We sought the biaxial strain in its plane at which the ionisation energy of SnSeS (single layer) reaches 6.37 eV, within 0.01 eV. The ionisation energy was calculated with LDA in VASP. Only 0, +0.75, +1.5 and +3 % are available as settings for the runs.

We started at 0 %. This gives 6.28 eV. The result of the first run was too low. That run used a setting at the end of the range, so only one side was left to search. With +1.5 %, the value was 6.41 eV. A straight line through the last two runs points to about +1.04 %. The run at +0.75 %, the nearest setting, gives 6.35 eV. The target of 6.37 eV lies between the results for +0.75 % and +1.5 %. These settings are neighbours. Neither result is within the tolerance, so the search ends without a match. The closest result, 6.35 eV, came from +0.75 %. Interpolating linearly between the two gives about +1.00 %.